How to search crystals that contain antimony for a target transverse speed of sound

Among 12 crystals that contain antimony, we look for one whose transverse speed of sound comes to 2.36 km/s, allowing 0.03 km/s either way. We calculate the transverse speed of sound with LDA in CP2K, one crystal at a time.

For each candidate, the mean nearest-neighbour distance is already known from earlier calculations. The table that follows lists them.

```
candidate    structure  mean nearest-neighbour distance (Å)
ZnSnSb2          I-42d                                2.650
Ca2CdSb           Amm2                                3.052
In4SbP3          P-43m                                2.579
Ga3InSb4         P-43m                                2.656
AlGaSbAs    I2_12_12_1                                2.493
Ga4SbAs3         P-43m                                2.471
Al4SbAs3         Pm-3m                                2.671
In2SbP            R-3m                                2.795
AlGa2InSb4          Pm                                2.645
Ca2InSb           Amm2                                3.052
Ga4SbAsP2        P-42m                                2.408
SbAs3               Pm                                2.567
```

Let us use what is already known about crystals that contain antimony. For these crystals, earlier results show that a larger mean nearest-neighbour distance mostly comes with a lower transverse speed of sound, and this helps us decide which candidate to try.

First we take ZnSnSb2, for which the transverse speed of sound is 2.13 km/s.

Since the value is too low, a crystal with a smaller mean nearest-neighbour distance is chosen next. This is AlGaSbAs, with 2.493 Å, and it gives 2.80 km/s.

Joining the last two results with a straight line points to a mean nearest-neighbour distance near 2.596 Å. We choose In4SbP3, whose mean nearest-neighbour distance of 2.579 Å is closest, and get 2.35 km/s.

We can stop here: this crystal meets the target of 2.36 km/s.